Calculations with PBEsol in VASP serve to find the biaxial strain in its plane at which the minimum direct gap of Al2SeS (single layer) equals 2.604 eV within 0.005 eV. Calculations are available only at -1.5, -0.75, 0, +0.75 and +1.5 %.

Starting at +0.75 %, the result is 2.595 eV.

Since the value is too low and one run leaves the direction open, the next run is at 0 %, giving 2.620 eV. The target of 2.604 eV lies between the results for the neighbouring settings 0 % and +0.75 %, yet neither comes within the tolerance. The closer is +0.75 %, with 2.595 eV, and a straight line between the two results reaches the target at about +0.48 %.